I want the biaxial strain in the (001) plane at which the maximum atomic spin moment of Fe2TeSe (P4mm) reaches 1.772 μB, within 0.004 μB. I calculate it with rev-vdW-DF2 in VASP. Only -3.6, -2.4, -1.2 and 0 % can be computed, so I stay with those.

First run, at 0 %: 1.744 μB.

Since the first run sat at an extreme setting and gave too low a value, only one direction is left to search. The next run used -2.4 %. It gave 1.799 μB.

A straight line through the last two runs reaches the target at about -1.2 %. The nearest setting available is -1.2 %, which gives 1.770 μB.

This is close enough to 1.772 μB. The search ends after three runs.